### Target defect formation energy: a search over hydrogen interstitials

Calculations with LDA in Quantum ESPRESSO are run on 11 hydrogen interstitials, one after the other, until one has a defect formation energy of 2.59 eV within 0.10 eV.

The maximum shift of a host atom of each candidate is known from earlier calculations:

| candidate | crystal structure | defect | max. shift of a host atom (Å) |
|---|---|---|---|
| BaTe | rock salt | H interstitial, cell of 33 atoms | 0.1 |
| BaNbO3 | P6_3/mmc | H interstitial, cell of 31 atoms | 0.2 |
| Ni | fcc | H interstitial, cell of 28 atoms | 0.0 |
| Hf2Si | I4/mcm | H interstitial, cell of 25 atoms | 0.1 |
| InAg3 | Cu3Au type | H interstitial, cell of 33 atoms | 0.0 |
| MgGa2O4 | spinel | H interstitial, cell of 29 atoms | 0.3 |
| HfTi3O8 | Pm | H interstitial, cell of 25 atoms | 0.3 |
| NbO | Pm-3m | H interstitial, cell of 25 atoms | 0.0 |
| GaIn2N3 | P3m1 | H interstitial, cell of 37 atoms | 0.5 |
| Si2GeN4 | P2_1/m | H interstitial, cell of 29 atoms | 0.7 |
| Si2CO6 | C2 | H interstitial, cell of 37 atoms | 0.9 |

The choice is guided by earlier results for hydrogen interstitials. In these, the defect formation energy is mostly higher where the maximum shift of a host atom is larger. The search begins with the H interstitial in Ni. The calculated defect formation energy is -0.22 eV. Too low. Next is the H interstitial in Si2GeN4, whose maximum shift of a host atom is larger at 0.7 Å. The result is 2.56 eV. This is the crystal sought. The search ends after two runs.